Searching crystals of space group C2/m that contain tellurium for a target shear modulus

Which of 13 crystals of space group C2/m that contain tellurium has a shear modulus of 13.9 GPa, within 0.7 GPa? We calculate the shear modulus with PET-MAD-S 1.6 in UPET, one candidate after another. The following table shows the volume per atom of each candidate, taken from earlier calculations.

| candidate | volume per atom (Å³) |
|---|---|
| Cu3SbTe4 | 24.0 |
| SnPb3Te4 | 34.5 |
| Pb8Te7Se | 34.4 |
| Sn6Te2Se3S | 28.7 |
| Ga6SbPTe4 | 23.3 |
| SnPbTeS | 29.6 |
| Cd8Te4Se3S | 25.1 |
| K2BiSbTe4 | 36.7 |
| GeSnBi2Sb2Te8 | 31.6 |
| Ge6TeSe5 | 23.7 |
| AlGaTe3 | 29.1 |
| Mg3Te2Se | 24.3 |
| Pb4Te2SeS | 31.5 |

The choice follows a trend from earlier results for crystals of space group C2/m that contain tellurium: where the volume per atom is larger, the shear modulus is mostly lower.

1. The search starts at Cd8Te4Se3S, whose shear modulus is 26.9 GPa.
2. This is too high, so we turn to a crystal with a larger volume per atom: SnPb3Te4, with 34.5 Å³, which gives 20.5 GPa.
3. We continue with K2BiSbTe4, whose volume per atom is larger at 36.7 Å³, because the last result is too high. This yields 13.7 GPa.

This crystal meets the target of 13.9 GPa, and the search stops.